Among 13 crystals that contain gallium, I looked for one with a bulk modulus of 214 GPa, within 6 GPa, calculating one at a time with PBE in the unnamed code. Here is the volume per atom for each candidate, taken from earlier calculations:

```
candidate         volume per atom (Å³)
AlGa6N7 (C2/m)                     9.5
Sc3GaN4 (P-43m)                   13.9
GaIn5As6 (Cm)                     28.6
Al5GaAs6 (P31m)                   23.5
ScGaInN3 (C2/m)                   11.5
GaIn5P6 (P31m)                    25.4
GaInBiP (R3m)                     29.7
AlGaIn2N4 (Pm)                    13.4
Ga2CdSe4 (I-4)                    27.0
Ga7Sb3As2P2 (P1)                  25.2
Y3GaN4 (P-43m)                    16.6
Sc3Ga2N5 (C2/m)                   10.9
CsGaF4 (I-4m2)                    21.8
```

Earlier results for crystals that contain gallium show that those with a larger volume per atom mostly have a lower bulk modulus, so I used that to guide the choice.

Starting with GaIn5As6, I got a bulk modulus of 50 GPa.

The value was below the target. Going to a smaller volume per atom meant ScGaInN3, at 11.5 Å³, which gave 183 GPa.

Too low, so I picked AlGa6N7, whose volume per atom of 9.5 Å³ is smaller. Its result was 216 GPa.

This one fits, and the search ended after three runs.